**Searching among crystals of space group I-4 for a given formation energy**

This section searches 13 crystals of space group I-4 for a crystal with a formation energy of -1.3846 eV/atom, to within 0.1000 eV/atom. Each candidate in turn is calculated in SevenNet 0.13.0 with SevenNet-l3i5.

The table that follows lists the mean nearest-neighbour distance of each candidate, taken from earlier calculations.

```
candidate   mean nearest-neighbour distance (Å)
CdHg4Te4Se                                 2.81
SnSiO4                                     1.69
ScSbO4                                     1.90
LiGa2CuSe4                                 2.46
ZnSO4                                      1.57
MgHg4Te4Se                                 2.78
HfSi4C5                                    1.91
GaInCu2Te4                                 2.64
Sc2CdS4                                    2.47
ZrHfTiGeO8                                 1.88
ZnAl2S4                                    2.29
LaScAlBiO6                                 2.05
Zr2NbAlO8                                  1.91
```

Within crystals of space group I-4, earlier results show the formation energy mostly rising as the mean nearest-neighbour distance does, so that a larger mean nearest-neighbour distance points to a higher formation energy. This guides the selection.

Calculated first, HfSi4C5 has a formation energy of -0.2287 eV/atom.

With the last value too high, ZnSO4 is taken next, as its mean nearest-neighbour distance (1.57 Å) is smaller. The calculation yields -1.4299 eV/atom.

The crystal sought is therefore this one, found within the tolerance of the target after two runs.